Which of 10 sheets that contain selenium has an ionisation energy of 5.53 eV, to within 0.05 eV? We calculate the ionisation energy for one candidate at a time, using vdW-DF-cx in SIESTA. The crystal structures used here had been relaxed beforehand with another method, PBE+D3(BJ).

From earlier calculations we have the band gap for each candidate. These values are shown below.

```
candidate                  form  band gap (eV)
Sb2Se3                 2 layers          0.784
Bi2Te2Se   parallel, Te over Se          0.545
MoSeS                  2 layers          0.922
PtSnSe4                2 layers          0.594
BiSbTeSe2          single layer          0.975
In2SeS                 2 layers          1.223
Ga2TeSe                2 layers          1.098
Ga3SeS2            single layer          2.348
Sn5Se3S7           single layer          0.963
Sn2SeS3                3 layers          1.152
```

Among sheets that contain selenium, earlier results show that a larger band gap mostly goes with a higher ionisation energy. This trend helps us decide which candidate to try next. The first candidate is Sn5Se3S7, and its ionisation energy comes out as 6.22 eV. The value lies above the target, so the next candidate should have a smaller band gap. We take PtSnSe4, with 0.594 eV, and obtain 5.52 eV. We have therefore found the crystal we were looking for, after two runs in total.